Which of 11 crystals of space group Pmmm reaches a volume per atom of 12.681 Å³, within 0.200 Å³? To answer this, the volume per atom is calculated with PET-MAD-S 1.6 in UPET 0.3.1, one candidate after another.

Each candidate's mean atomic mass is available beforehand and is given in the following table.

```json
[
  {"candidate": "ZrAlB4", "mean atomic mass (u)": 26.9},
  {"candidate": "TaVSi2", "mean atomic mass (u)": 72.0},
  {"candidate": "Nb4P3C", "mean atomic mass (u)": 59.6},
  {"candidate": "Ti3MoSi4", "mean atomic mass (u)": 44.0},
  {"candidate": "ZrSi2PbO8", "mean atomic mass (u)": 40.2},
  {"candidate": "BaSrZrHfO6", "mean atomic mass (u)": 59.1},
  {"candidate": "NiCu3", "mean atomic mass (u)": 62.3},
  {"candidate": "Zr2CN", "mean atomic mass (u)": 52.1},
  {"candidate": "Ge3SnO8", "mean atomic mass (u)": 38.7},
  {"candidate": "Hg3SnTe2Se2", "mean atomic mass (u)": 141.7},
  {"candidate": "AlAuPt10P2", "mean atomic mass (u)": 159.8}
]
```

The choice of candidates is guided by earlier results for crystals of space group Pmmm, in which the volume per atom is mostly larger where the mean atomic mass is higher.

The first candidate is Nb4P3C, and its volume per atom is calculated to be 15.145 Å³.

Because the value exceeds the target, ZrSi2PbO8 is tried next, since its mean atomic mass of 40.2 u is lower. It returns 10.809 Å³.

Drawing a straight line through the two most recent results places the target near a mean atomic mass of 48.6 u, so Zr2CN, the closest of those left at 52.1 u, is calculated next and yields 12.651 Å³.

With this result, the crystal in question is identified as the one that was sought, after three runs in total.